## A search through films with (0001) faces that contain rhodium for a specific work function

We have 13 films with (0001) faces that contain rhodium and want the one whose work function is 5.26 eV, give or take 0.03 eV. Each candidate is calculated separately with PBEsol in VASP.

Here are the mean nearest-neighbour distances of the candidates, taken from calculations done before:

```
candidate       crystal structure                     film  mean nearest-neighbour distance (Å)
AlRh3(0001)              P6_3/mmc                    8.6 Å                                2.605
Cu6RhSn(0001)                   –   8 Å, Rh at the surface                                2.562
Rh(0001)                        –  11 Å, Rh at the surface                                2.637
Co3Rh2(0001)                    –  10 Å, Rh at the surface                                2.441
NiRh2Si2(0001)                  –  10 Å, Ni at the surface                                2.347
Rh3Si2(0001)                P-3m1                    5.0 Å                                2.383
CoRh2Si2(0001)                  –  10 Å, Co at the surface                                2.354
Pd2Rh3(0001)                    –  11 Å, Pd at the surface                                2.664
Co2Rh3(0001)                    –  11 Å, Co at the surface                                2.531
CuRh(0001)                      –   8 Å, Rh at the surface                                2.523
Rh3Ru2(0001)                    –  11 Å, Ru at the surface                                2.610
PtRh2Si2(0001)                  –  10 Å, Pt at the surface                                2.380
NiPtRh(0001)                    –  13 Å, Rh at the surface                                2.536
```

For films with (0001) faces that contain rhodium, previous results suggest that the mean nearest-neighbour distance and the work function tend to rise together. So a candidate with a larger mean nearest-neighbour distance is likely to have a larger work function as well.

I started with Cu6RhSn(0001), which gives 4.92 eV.

The result is below the target, so I moved to a crystal with a larger mean nearest-neighbour distance, namely Pd2Rh3(0001) (2.664 Å). That gives 5.24 eV.

With 5.24 eV, Pd2Rh3(0001) is close enough to 5.26 eV. The search needed two runs.